# Finding a crystal with a chosen band gap among crystals that contain arsenic

We calculate the band gap of 8 crystals that contain arsenic one by one with LDA in Quantum ESPRESSO until one reaches 0.55 eV within 0.04 eV. We use crystal structures that were relaxed beforehand with PBEsol. The mean atomic mass of each candidate is already known and appears in the following table.

```
candidate    structure  mean atomic mass (u)
Ga4InSb3As2      I-4m2                 90.88
Al4Ga4SbAs7         Pm                 64.56
Ag2AuAsS4        P-42m                 76.98
Ga4InSb3As2        R3m                 90.88
Pd3AsP            Pmm2                 85.03
GaAlAs2          P-4m2                 61.64
AlGa3AsP3         P3m1                 50.50
BaCoNiAs2        I-4m2                 80.96
```

Earlier results for crystals that contain arsenic show that those with a higher mean atomic mass mostly have a smaller band gap. This guides the choice of candidates.

Our first calculation, for GaAlAs2, gives a band gap of 0.92 eV. We continue with Ag2AuAsS4, whose mean atomic mass is higher at 76.98 u, because the last result is too high. This yields 0.00 eV. A linear estimate from the last two results places the target near a mean atomic mass of 67.81 u. The nearest remaining candidate is Al4Ga4SbAs7 (64.56 u), which yields 0.23 eV. After three runs, the search ends without a match. The results so far and the rule that guides the search place the wanted crystal at a mean atomic mass between 61.64 u and 64.56 u, yet none of the untried candidates falls in this range. The closest result is that of Al4Ga4SbAs7, at 0.23 eV.